**Search over pressure for a target lattice parameter c in Zr2Ti4NbN7 (R-3m)**

We asked at which pressure the lattice parameter c of Zr2Ti4NbN7 (R-3m) reaches 52.43 Å, to within 0.03 Å, and answered this with PBE calculations in VASP. Only the settings 0, 3, 6 and 12 GPa are accessible in these calculations.

At 0 GPa, the first calculation yields 53.10 Å. At this point the value is too high. It is known that pressure usually shortens the lattice parameters. Following this, we chose 6 GPa, which gives 52.74 Å. A straight line through the last two runs reaches the target at about 11.2 GPa. The nearest available setting is 12 GPa, which gives 52.42 Å. This value is close enough to the target of 52.43 Å, and no further runs are needed.